**Tuning the minimum direct gap of C (diamond) by biaxial strain in the (001) plane**

C (diamond): vary biaxial strain in the (001) plane until the minimum direct gap is 4.94 eV (tolerance 0.05 eV). Calculated with AM05 using Elk 10.4.9. Before the runs, all structures had been relaxed with PBEsol. Runs are available only at 0, +1.2, +2.4 and +3.6 %.

The first calculation, at 0 %, gives 5.56 eV. Result of the first run is above the target. That run already sat at the limit of the range, so the search can only move one way. +1.2 % gives 5.23 eV. From a linear fit to the last two runs, target near +2.3 %. Closest setting +2.4 % gives 4.93 eV. This is within the tolerance around the target of 4.94 eV, so the search ends here after three runs.

Summary of all runs above, oldest first:

```
strain (%)  minimum direct gap (eV)
0                              5.56
1.2                            5.23
2.4                            4.93
```